Calculations with rev-vdW-DF2 in VASP are carried out at several settings of biaxial strain in the (0001) plane in order to determine where the volume per atom of Ga8Te3Se5 (P3m1) reaches 27.2 Å³, within 0.1 Å³. Runs can be carried out at 0, +1.5, +3 and +4.5 % only.

Starting at +4.5 %, the value obtained is 28.8 Å³.
At this stage the result is too high. It is known that stretching a crystal usually gives it more volume. The search therefore moves to +3 %, where the calculated value is 28.2 Å³.
From the last two points, a linear estimate puts the target at roughly +0.5 %. Using 0 %, the nearest available setting, the calculation gives 27.1 Å³.
This value agrees with the target of 27.2 Å³ within the tolerance, so no further run is required.